The task is to find the biaxial strain in the (001) plane at which Ti5S8 (C2/m) has a volume per atom of 17.982 Å³, within 0.040 Å³. The runs use SevenNet-0 in SevenNet. Only the following settings are available: -1.2, 0, +1.2 and +2.4 %.

A first calculation at 0 % yields 18.229 Å³.
Because stretching a crystal usually gives it more volume and the current value is too high, the next setting to try is −1.2 %. This yields 17.956 Å³.
That meets the tolerance, and the search stops after two runs.